Finding the biaxial strain in the (010) plane that gives NaAlAsI (Fmmm) the wanted band gap

For NaAlAsI (Fmmm), we search for the biaxial strain in the (010) plane that gives a band gap of 1.018 eV within 0.006 eV, calculating each setting with PBEsol in GPAW. We did not relax the structures again, since they had already been relaxed with PBE. Keep in mind that calculations are available only at -1, -0.5, 0, +0.5 and +1 %, so the answer has to be one of these settings.

The first run, at 0 %, gives 1.068 eV. This is too high, and one run does not tell us which way to go. A second run at +0.5 % gives 1.036 eV. A linear estimate from the last two points puts the target near +0.78 %. We take the closest setting, +1 %, and obtain 1.004 eV. We have run out of settings. The results for +0.5 % and +1 %, two neighbours in the list, bracket the target of 1.018 eV, but each misses it by more than the tolerance allows. The nearer one is +1 % with 1.004 eV. Linear interpolation between the two suggests a value of about +0.78 % would hit the target.